We search for the strain along [010] under uniaxial stress at which the density of Li4Nb3Mn3Te2O16 (Cm) reaches 4.771 g/cm³ within 0.005 g/cm³, computing each run with r2SCAN in the unnamed code. The setup permits runs at -2.4, -1.2, 0, +1.2 and +2.4 %. No intermediate or further settings enter the calculation.

At 0 %, the first calculation yields 4.723 g/cm³.

So far the value is too low. We know that stretching a crystal usually lowers its density. The next run therefore uses -1.2 % and returns 4.748 g/cm³.

Drawing a straight line through the last two results, we expect the target at about -2.3 %. The run at -2.4 %, the nearest setting, yields 4.772 g/cm³.

The result meets the target of 4.771 g/cm³ within the tolerance, so the search stops here.